**Matching a target Debye temperature within a set of crystals of space group I-4**

Among 10 crystals of space group I-4, we look for a Debye temperature of 276 K. A deviation of up to 7 K is accepted. Candidates are calculated one by one with SevenNet-0, using SevenNet.

From earlier calculations, the mean nearest-neighbour distance of each candidate is known:

```
candidate,mean nearest-neighbour distance (Å)
SnSiO4,1.6908
Sr2WTeO8,1.9704
Cd2SiGeAs4,2.4836
SiGeO4,1.6548
Si9C,2.1519
In5As4P,2.6290
NiCu2PbS4,2.2979
Cd2SiGeP4,2.3604
AlGaCdS4,2.3202
LiPbBO4,1.6514
```

We use a trend from earlier results. In crystals of space group I-4, the Debye temperature is mostly lower when the mean nearest-neighbour distance is larger.

1. We start with LiPbBO4. The result is 315 K.
2. This is too high. So the next crystal should have a larger mean nearest-neighbour distance. We take SnSiO4, with mean nearest-neighbour distance 1.6908 Å. It gives 275 K.

This is the crystal we wanted. It took two runs.